## Selection of single layers by work function

Which of 11 single layers has a work function of 5.229 eV, within 0.030 eV? The work function is calculated for one candidate at a time with PBEsol in the unnamed code. Below is the mean nearest-neighbour distance for every candidate. These values were calculated earlier.

| candidate | mean nearest-neighbour distance (Å) |
|---|---|
| NbWS4 | 2.410 |
| Zr2VWS8 | 2.421 |
| VCr2Te4Se2 | 2.522 |
| Zr2VWTe8 | 2.755 |
| NiPd5Br2 | 2.639 |
| TiClO | 2.124 |
| HfNbTe2SeS | 2.623 |
| HfTeSe | 2.721 |
| HfTiTe2SeS | 2.593 |
| TiBr3 | 2.551 |
| MnCrS2Br2 | 2.405 |

Earlier results for single layers show that a larger mean nearest-neighbour distance mostly goes with a smaller work function. This guides the choice of candidates.

Starting with NiPd5Br2 gives 5.033 eV. The result is below the target. The next candidate should have a smaller mean nearest-neighbour distance. VCr2Te4Se2, at 2.522 Å, gives 4.911 eV. VCr2Te4Se2 did not behave as the rule of thumb expects. Its result went further from the target. So the mean nearest-neighbour distance alone does not decide. Since we are below the target, we move to a smaller mean nearest-neighbour distance and try MnCrS2Br2, with a mean nearest-neighbour distance of 2.405 Å. This gives 5.240 eV. The search ends with this crystal, after three runs. Its result is within the tolerance.